Which of 15 crystals of three elements has a mean nearest-neighbour distance of 2.7949 Å, within 0.0400 Å? We calculate the mean nearest-neighbour distance with PBEsol in VASP, one candidate at a time. The table lists the mean atomic mass of each candidate, which we already know.

| candidate | structure | mean atomic mass (u) |
|---|---|---|
| AlCo2Cu2 | Imm2 | 54 |
| K2SeBr6 | Fm-3m | 71 |
| Mg2Co3O5 | Imm2 | 31 |
| MnCO3 | R-3c | 23 |
| HfTiSi2 | Cmmm | 71 |
| CrNi2B3 | Amm2 | 34 |
| SrAg4P2 | R-3m | 83 |
| La4SiO8 | C2/m | 55 |
| Ti3PbO8 | Cmmm | 40 |
| BSbN2 | P3m1 | 40 |
| Zn6Te5Se | Cmmm | 92 |
| Ta2PtW | Ama2 | 185 |
| LaAsTe | Pnma | 114 |
| LiCd2Pt | Heusler | 107 |
| Sc4Al3N7 | Immm | 26 |

Earlier results for crystals of three elements show that those with a higher mean atomic mass mostly have a larger mean nearest-neighbour distance. We use this to guide the choice.

Our first choice, HfTiSi2, yields 2.6306 Å.

The value is too low. Next comes SrAg4P2, whose mean atomic mass of 83 u is higher, and it gives 2.6569 Å.

Too low. A higher mean atomic mass should help, so we try LiCd2Pt (107 u) and get 2.7936 Å.

After three runs, LiCd2Pt reaches 2.7936 Å and meets the target.